The task: find, among 15 films that contain vanadium, a crystal whose density of states near the Fermi level is 0.824 states/eV per atom within 0.040 states/eV per atom. We run PBEsol in Quantum ESPRESSO 7.5, one candidate at a time. For each candidate, the mean nearest-neighbour distance is already known from earlier calculations, as listed here.

| candidate | crystal structure | film | mean nearest-neighbour distance (Å) |
|---|---|---|---|
| V2MnFe(110) | P4/mmm | 8.0 Å | 2.367 |
| HfV3(100) | Cmmm | 9.2 Å | 2.432 |
| VO2(100) | P4_2/mnm | 4.5 Å | 1.788 |
| TaVO4(100) | Cmmm | 6.6 Å | 1.877 |
| Ti2VCN2(010) | Immm | 8.3 Å | 1.997 |
| Ta2V(110) | I4/mmm | 6.7 Å | 2.643 |
| HfTa2V2C5(010) | Immm | 4.4 Å | 2.090 |
| VSi2(0001) | P6_222 | 8.5 Å | 2.465 |
| Nb3VN4(11-20) | P-6m2 | 4.4 Å | 1.975 |
| Sc2V(11-20) | P-6m2 | 7.0 Å | 2.761 |
| VSe(10-10) | NiAs type | 6.3 Å | 2.369 |
| VWMoSi6(100) | Fmm2 | 4.5 Å | 2.481 |
| V2SiC(11-20) | R-3m | 5.7 Å | 2.084 |
| VMoC2(10-10) | R-3m | 4.3 Å | 1.951 |
| V2AsC(11-20) | P6_3/mmc | 4.6 Å | 2.096 |

Among films that contain vanadium, a larger mean nearest-neighbour distance has mostly gone with a higher density of states near the Fermi level in earlier results. That guides which candidate we try.

The first calculation, for Sc2V(11-20), gives a density of states near the Fermi level of 1.227 states/eV per atom. Too high, which points to a smaller mean nearest-neighbour distance. HfV3(100), at 2.432 Å, gives 1.262 states/eV per atom. HfV3(100) went the wrong way despite its mean nearest-neighbour distance. So mean nearest-neighbour distance alone does not decide it, and the search goes on. Since that is too high, we choose V2SiC(11-20), with a smaller mean nearest-neighbour distance of 2.084 Å, and obtain 0.834 states/eV per atom. The search stops with this crystal, since it is the one we were looking for.